## Finding the biaxial strain in the (100) plane that gives ScGaN2 (P4/mmm) a wanted mean nearest-neighbour distance

Here we search for the biaxial strain in the (100) plane that gives ScGaN2 (P4/mmm) a mean nearest-neighbour distance of 2.2056 Å, within 0.0004 Å, using PBE in Quantum ESPRESSO 7.5. Only the settings -0.5, 0, +0.5 and +1 % are available for runs.

A first run at 0 % gives 2.2027 Å. Because stretching a crystal usually moves its atoms apart, a value that is too low points to +0.5 %. That run gives 2.2058 Å.

That is close enough to 2.2056 Å, so we stop. For exactly 2.2056 Å, interpolation between the runs gives about +0.468 %.